We looked for the pressure at which MgZn2O3 (P3m1) has a change in volume per atom of −4.1 %, to within 0.5 %, using PBE in GPAW. Runs were only possible at 4, 8, 12 and 16 GPa.

At 16 GPa, the first calculation gave −9.8 %.

After the first run at the end of the range gave too low a value, the only settings left were on one side of it. We ran 8 GPa next. The result was −5.5 %.

A straight line through the last two runs reached the target at about 5.4 GPa. The nearest available setting was 4 GPa, which gave −3.0 %.

The search ended without a match. The target of −4.1 % lay between the results for 4 GPa and 8 GPa, which are adjacent settings, yet both missed the tolerance. 4 GPa came closest at −3.0 %. Linear interpolation put the target at about 5.8 GPa.